Our goal: tune the biaxial strain in the (0001) plane until the electronic permittivity of AlGaCu2O4 (P-3m1) comes to 5.874, to within 0.010. Each run is a PBEsol calculation done in VASP. The list of possible settings is short: -1.2, 0, +1.2 and +2.4 %. Nothing outside that list can be run.

A first run at 0 % gives 5.787.

That falls short of the target. Since one run can't show the direction, we also try −1.2 %, which gives 5.868. This is close enough to 5.874, and we can stop after two runs.